Finding a target elastic constant C13 within crystals that contain tungsten

One candidate at a time, rev-vdW-DF2 calculations in CP2K 2026.2 give the elastic constant C13 of 11 crystals that contain tungsten until one reaches 126.79 GPa, within 6.00 GPa.

Known from earlier calculations, the volume per atom values of the candidates are as follows.

| candidate | structure | volume per atom (Å³) |
|---|---|---|
| WO3 | P4/nmm | 13.911 |
| TaWTe4 | P-6m2 | 27.285 |
| WSeS | R3m | 19.398 |
| WC | wurtzite | 12.495 |
| WAs2 | I4/mcm | 17.169 |
| WO2 | rutile | 11.035 |
| WMoTe4 | P-6m2 | 26.519 |
| WSe3 | P4/nmm | 34.410 |
| WO2 | P6_3/mmc | 11.440 |
| WSeS | P-6m2 | 19.392 |
| WSeS | P-3m1 | 19.517 |

Earlier results for crystals that contain tungsten show that a larger volume per atom mostly goes with a lower elastic constant C13. This guides the choice.

1. WSeS (P-3m1) comes first, with an elastic constant C13 of 11.39 GPa.
2. To bring the value up, the next candidate has a smaller volume per atom: WO2 (rutile) (11.035 Å³). It returns 161.31 GPa.
3. The last two points suggest, on a straight line, a volume per atom of about 12.988 Å³. With 12.495 Å³, WC is the closest remaining choice, giving 223.78 GPa.
4. The rule of thumb fails for WC, whose result drifted from the target. More than volume per atom is at work. To bring the value down, the next candidate has a larger volume per atom: WSeS (R3m) (19.398 Å³). It returns 14.99 GPa.
5. Linear estimate from the last two results: a volume per atom near 15.702 Å³. Of the remaining candidates, WAs2, at 17.169 Å³, comes nearest. Result: 123.80 GPa.

That matches 126.79 GPa within the tolerance, so this is the crystal.